The task is to find the thickness of a film with (100) faces at which SnO2 (rutile) has a minimum direct gap of 1.23 eV, give or take 0.03 eV. We use PBE+D3(BJ) in CP2K 2026.2 and try one setting after another. Only 4.8, 7.2, 9.7 and 12.1 Å are available as settings for the runs, and any answer must be chosen from among them.

The first run is made at 12.1 Å and gives a value of 1.11 eV. Since the first run sat at the edge of the available settings and its value was too low, all remaining candidates lie on one side. Of these, 7.2 Å comes next, and it gives 1.42 eV. With the target enclosed by the results at 7.2 Å and 12.1 Å, we calculate at 9.7 Å in between and obtain 1.24 eV. This is close enough to 1.23 eV to count as a match, so no further runs are needed. In total we made three runs.